How the pressure sets the minimum direct gap of ZnO (wurtzite)

Using Quantum ESPRESSO with PBEsol, we search for the pressure at which the minimum direct gap of ZnO (wurtzite) equals 0.83 eV to within 0.01 eV. We are restricted here to a fixed set of settings, namely 0, 5, 10 and 20 GPa.

At 0 GPa, the first calculation yields 0.72 eV.

Since the first run sat at an extreme setting and gave too low a value, only one direction is left to search. The next run used 10 GPa. It gave 0.80 eV.

The last step went the right way but not far enough, so we go further, to 20 GPa. This gives 0.87 eV.

Between 10 GPa and 20 GPa there is no further setting to try, and the target of 0.83 eV sits between their results without either one being close enough. We therefore report 10 GPa, whose result of 0.80 eV is the closer one. If the value changed linearly between the two, the target would be reached at about 14.3 GPa.